**Tuning the volume per atom of ZnTe (zinc blende) through the strain along [111] under uniaxial stress**

The task was to set the strain along [111] under uniaxial stress so that ZnTe (zinc blende) had a volume per atom of 28.91 Å³, within 0.02 Å³. Calculations with PBE+D3 in VASP answered it. We could run the calculations at 0, +1, +2 and +3 % and at no other settings.

A first run at +2 % came out at 28.76 Å³. The current value was too low. The next step followed from the fact that stretching a crystal usually gives it more volume. We chose +3 %. It gave 28.92 Å³. This was within the tolerance. The search stopped.